### Matching a wanted ionisation energy with one of the films that contain lead

The task: among 10 films that contain lead, find one with an ionisation energy of 4.671 eV, within 0.040 eV. Each candidate takes a PBE calculation in CP2K, run one after another. Before these calculations, the structures had been relaxed with a different method, PBEsol. The table below lists the band gap of every candidate, taken from earlier calculations.

```
candidate        crystal structure    film  band gap (eV)
Pb4SeS3(11-20)                R-3m   4.2 Å           1.68
Pb3TeSeS(11-20)               P3m1   8.7 Å           1.08
Pb2Bi2Te5(010)                  Cm  12.7 Å           0.74
CdPbSeS(11-20)                 R3m  10.4 Å           1.55
SnPb4Se5(11-20)               R-3m   8.6 Å           0.82
Pb5Te4Se(110)               I4/mmm  12.8 Å           0.82
Cd2PbS3(100)                  Imm2   6.3 Å           1.56
Si2PbC3(11-20)                P3m1   9.9 Å           0.47
CdPbSe2(100)                Pmn2_1   8.1 Å           1.23
GePb2C(11-20)                  R3m   4.0 Å           0.48
```

We can use a trend from earlier results: in films that contain lead, a larger band gap usually comes with a higher ionisation energy.

1. Starting with CdPbSe2(100), we get an ionisation energy of 5.178 eV.
2. Too high. We pick a crystal with a smaller band gap, Pb2Bi2Te5(010) (0.74 eV), and get 4.302 eV.
3. Too low. We pick a crystal with a larger band gap, Pb3TeSeS(11-20) (1.08 eV), and get 4.682 eV.

That matches 4.671 eV closely enough, and we have found our crystal.